At what biaxial strain in the (010) plane does Zr2Br5Cl3 (P1) have an in-plane stress of 0.529 GPa, within 0.060 GPa? Calculations with PBE+D3(BJ) in VASP 6.6.1 answer this. Calculations are available only at the following settings: -2.4, -1.2, +1.2 and +2.4 %.

A first calculation at -2.4 % returns -0.921 GPa. It is known that more stretching needs more tensile stress. With the current value too low, the next run uses -1.2 % and yields -0.425 GPa. On a straight line through the previous two results the target falls at about +1.1 %. Running at +1.2 %, the nearest setting, gives 0.352 GPa. A further step in the same direction, to +2.4 %, returns 0.640 GPa. The target of 0.529 GPa lies between the results for the neighbouring settings +1.2 % and +2.4 %, but neither result is within the tolerance. The closest is +2.4 %, with 0.640 GPa. A straight line between the two results reaches the target at about +1.9 %.